Which of 10 crystals that contain zirconium has a density of 5.35 g/cm³, to within 0.20 g/cm³? To answer this, the density is calculated with revTPSS in VASP for one candidate at a time. For each candidate, the mean atomic mass is already available and is listed below.

\begin{tabular}{lr}
\hline
candidate & mean atomic mass (u) \\
\hline
Zr2Au (I4/mmm) & 126.47 \\
ZrO2 (Pnma) & 41.07 \\
Mg2ZrTiO6 (P4/mmm) & 28.37 \\
Zr2Rh (I4/mcm) & 95.12 \\
ZrGe2SnO6 (R3m) & 45.12 \\
Sr2ZrO4 (I4/mmm) & 47.21 \\
ZrHf3O8 (P-42m) & 62.89 \\
Mg4ZrSi2SnN8 (P1) & 29.71 \\
Zr3AlN (Cmcm) & 62.93 \\
ZrO2 (rutile) & 41.07 \\
\hline
\end{tabular}

Previous results for crystals that contain zirconium indicate that the density is mostly higher where the mean atomic mass is higher. This relation informs the selection. The search begins with Mg2ZrTiO6, whose density is calculated to be 3.74 g/cm³. Being too low, this value points to a crystal with a higher mean atomic mass. ZrGe2SnO6, with 45.12 u, is calculated next and gives 5.34 g/cm³. This crystal is therefore the one sought, and the search ends.